The question addressed here is what pressure gives Rb2KNb3O9 (P3m1) a density of 5.480 g/cm³, allowing a deviation of 0.020 g/cm³. It is answered by calculations with LDA in the unnamed plane-wave code. Results can be obtained at 0, 3, 6 and 12 GPa, but not at intermediate or further settings.

At 3 GPa, the initial calculation yields 5.596 g/cm³.

So far the value is too high. It is known that pressure raises the density. The search therefore continues with 0 GPa, and the result is 5.489 g/cm³.

The value 5.489 g/cm³ obtained at 0 GPa satisfies the target, so no further runs are required.